### Choosing biaxial strain in the (0001) plane to set the phonon-limited electron mobility at 300 K in the strained plane of AlInAs2 (R3m)

Question: what biaxial strain in the (0001) plane gives AlInAs2 (R3m) a phonon-limited electron mobility at 300 K in the strained plane of 2928.37 cm²/(V s), within 70.00 cm²/(V s)? The runs below use PBEsol as implemented in Quantum ESPRESSO. Mobilities combine HSE06 bands (VASP) with GGA electron–phonon couplings (Quantum ESPRESSO). The settings I can compute are limited to -1, 0, +1 and +2 %.

Starting at 0 %, I get 1879.87 cm²/(V s). Too low so far. I probe +1 % to see which way the value moves, and obtain 2428.35 cm²/(V s).

Drawing a straight line through the last two results puts the target near +1.9 %. At +2 %, the nearest setting, I obtain 2977.09 cm²/(V s). This result lies within the tolerance of the target, and I stop after three runs.